# Finding the biaxial strain in the (100) plane at which CdSO4 (Pmn2_1) has the desired minimum direct gap

Calculations with PBE, run in VASP, are used to find the biaxial strain in the (100) plane that gives CdSO4 (Pmn2_1) a minimum direct gap of 3.09 eV within 0.01 eV. The runs are restricted to the settings 0, +1, +2 and +3 %. Intermediate values cannot be computed.

A first run is made at +1 %. It gives 3.18 eV. This is too high. One run does not show which direction to take, so a second run is made at +2 %. It gives 3.14 eV. A linear estimate through the two latest runs gives about +3.3 %. The run at the nearest setting, +3 %, yields 3.09 eV. The run at +3 % gives 3.09 eV, which meets the target. Three runs were needed in total.